This section searches for the biaxial strain in the (100) plane that gives TiTaNbCo9 (P4mm) a density of 10.100 g/cm³, within 0.020 g/cm³, using PBE in VASP 6.6.1. Calculations are available only at the following settings: -1.6, -0.8, 0, +0.8 and +1.6 %.

The first run, at 0 %, gives 10.007 g/cm³. The current value is too low. Since stretching a crystal usually lowers its density, the next setting has to lie on the side that corrects this, which is -0.8 %. It gives 10.090 g/cm³. That is close enough to 10.100 g/cm³ to fall within the tolerance, and the search stops after two runs.